Biaxial strain in the (0001) plane and the basal-plane lattice thermal conductivity at 300 K of BP (wurtzite)

Goal: find the biaxial strain in the (0001) plane at which the basal-plane lattice thermal conductivity at 300 K of BP (wurtzite) reaches 536.2 W/(m K), within 10.0 W/(m K). Calculations with PBEsol in GPAW are used to answer this. Available settings for the runs: -1, 0, +1 and +2 %, and no others.

At 0 %, the first calculation returns 474.2 W/(m K). Below target so far. To find out which way to go, the next run is at −1 % and gives 542.1 W/(m K). Close enough to 536.2 W/(m K). Done after two runs. For the record, interpolating between the runs puts exactly 536.2 W/(m K) near −0.91 %.